We search 10 films that contain tellurium for one with an electron affinity of 4.43 eV, allowing 0.02 eV either way. Each candidate is calculated on its own, with LDA in SIESTA. Before these calculations, the crystal structures had been relaxed with a different method, r2SCAN. Before we start, it helps to look at the band gap of each candidate. These values come from earlier calculations:

```
candidate         crystal structure    film  band gap (eV)
GeSnSb2Te5(010)                  Cm   6.2 Å          0.854
Pb2TeSe(110)                   P4mm  12.7 Å          0.825
MgHgTe2(11-20)                  R3m   6.9 Å          1.501
SnPb4TeS4(11-20)                R3m   4.2 Å          1.303
Pb2TeS(11-20)                  R-3m   8.9 Å          1.081
TlAgTe(010)                    Pnma   7.3 Å          0.624
Zn2HgTe3(11-20)                P3m1   8.8 Å          1.419
Sc2GeTe3Se(010)                Imm2   8.7 Å          0.288
Pb4TeSeS2(100)                 C2/m  14.0 Å          1.188
CdHg2Te3(11-20)                P3m1   4.6 Å          1.740
```

We can use a trend seen in earlier results for films that contain tellurium. Those with a larger band gap mostly have a smaller electron affinity, which tells us where to look.

1. For TlAgTe(010), the first one we try, the electron affinity is 4.00 eV.
2. Since the result is too low, the next candidate should have a smaller band gap. We take Sc2GeTe3Se(010) (0.288 eV) and get 4.44 eV.

This crystal meets the target of 4.43 eV, so no more candidates need to be checked. In total the search took two runs.